This section asks which share of S replaced by Te gives Ga8Se5S3 (single layer) a lattice parameter a of 3.75 Å, within 0.01 Å. Each run is a MACE-MPA-0 calculation in MACE. The calculations are limited to a fixed set of settings, namely 0, 33.3, 66.7 and 100 %.

At 66.7 %, the starting point, the result is 3.88 Å. Since the result is too high and the direction is not yet known, a second run at 33.3 % is needed. It yields 3.81 Å.

A linear estimate from the last two results puts the target near 5 %. We therefore run at 0 %, the closest available setting, and obtain 3.75 Å. This is close enough to the target of 3.75 Å, within the tolerance, and the search ends after three runs.